## Finding the biaxial strain in the (001) plane at which HfO2 (P2_1/c) reaches a target volume per atom

Which biaxial strain in the (001) plane gives HfO2 (P2_1/c) a volume per atom of 11.573 Å³? We accept results within 0.020 Å³. The calculations use UPET 0.3.1 with PET-MAD-S 1.6+D3(BJ). The available settings are -1.5, -0.75, 0, +0.75 and +1.5 %. Runs at any other setting are not possible.

We begin with 0 % and obtain 11.488 Å³. With the value too low, and knowing that stretching a crystal usually gives it more volume, we choose +1.5 %. This run gives 11.674 Å³. A straight line through the last two runs reaches the target at about +0.69 %. The nearest available setting is +0.75 %. It gives 11.578 Å³. This is close enough to 11.573 Å³. The search ends after three runs.